The aim of this numerical experiment is to find the thickness of a film with (10-10) faces at which the electron affinity of ZnTe (wurtzite) reaches 3.12 eV, within 0.02 eV, using HSE06@PBE calculations in GPAW. Before these calculations, the crystal structures had been relaxed with PBEsol. Only the settings 3.7, 7.4, 11.1 and 14.8 Å are admissible in the runs, which means that the search proceeds over these values alone.

Starting at 3.7 Å, we obtain 2.79 eV. The extreme setting used in the first run produced a value that was too low, which leaves only one side of the range open. The run with 7.4 Å follows and gives 3.04 eV.

The change moved the value toward the target without reaching it. The next run is therefore made further on, at 11.1 Å, and yields 3.07 eV. The last step went in the right direction but not far enough, so we continue further to 14.8 Å, which gives 3.13 eV. This lies within the tolerance around the target of 3.12 eV, so the search ends here after four runs.